# Screening of crystals of space group C2 by volume per atom

Target: volume per atom of 17.1 Å³, within 0.8 Å³, among 11 crystals of space group C2. Method PBE, program CP2K, one candidate per run.

The mean atomic mass, already known, is listed for each candidate:

| candidate | mean atomic mass (u) |
|---|---|
| LaYSi2O7 | 36 |
| In2CdTe2Se2 | 108 |
| BaTi2O5 | 39 |
| NaLiTaNbO6 | 40 |
| CsCrP2Se7 | 73 |
| Nb4AsP3 | 67 |
| GeSnO4 | 43 |
| Al2B3As5 | 46 |
| Li4NbSbO6 | 28 |
| Zn6TeSe3S2 | 68 |
| TiNbSi3Ge | 50 |

In earlier results for crystals of space group C2, the volume per atom is mostly larger where the mean atomic mass is higher. This was taken as a guide for the search among crystals of space group C2. First run, TiNbSi3Ge: volume per atom 15.0 Å³. This is too low, so a crystal with a higher mean atomic mass is taken next: Nb4AsP3, with 67 u. It gives 16.5 Å³. This result meets the target of 17.1 Å³, so the crystal sought has been found, after two runs.